The question is which of 8 crystals that contain selenium has a band gap of 1.568 eV, within 0.050 eV. I calculated the band gap for one candidate at a time, with MS2 in GPAW 26.7.0. The structures were not relaxed with the method used here. That step was done with HSE06.

For all candidates, the mean atomic mass is known beforehand:

```
candidate	mean atomic mass (u)
RhSbSe (P2_13)	101
RhIrSb2Se2 (P2_1)	116
Ga2CuAgTe2Se2 (C2)	91
Ag2HgGeSe2S2 (Fmm2)	89
AlCd2AgSe4 (I-42m)	84
AlAgSe2 (I-42d)	73
Ca2GaAgSe4 (I-42m)	72
GeSnSe4 (I-4)	85
```

Earlier results for crystals that contain selenium show that those with a higher mean atomic mass mostly have a smaller band gap. I used that to choose among the candidates.

Ag2HgGeSe2S2 came first. Its band gap is 0.176 eV. This falls short. Ca2GaAgSe4 has a lower mean atomic mass, 72 u, so I tried it next. It gives 1.591 eV. So this is the crystal that meets 1.568 eV.